Maximum zone-centre phonon frequency without LO shift of BeSe (zinc blende) as a function of strain along [111] under uniaxial stress

The question is which strain along [111] under uniaxial stress gives BeSe (zinc blende) a maximum zone-centre phonon frequency without LO shift of 532.6 cm⁻¹, allowing 2.0 cm⁻¹. It is settled by PBEsol calculations in Quantum ESPRESSO. Runs exist for -3.6, -2.4, -1.2 and 0 % only.

The search begins at 0 %, with a result of 510.9 cm⁻¹. Too low a value at the very first setting, which lies at one end of the range, leaves settings on one side only. Of these, −1.2 % is tried next and gives 522.6 cm⁻¹. A straight line through the last two runs reaches the target at about −2.2 %. The nearest available setting is −2.4 %, which gives 533.2 cm⁻¹. The search is complete after three runs, since the result lies within the tolerance.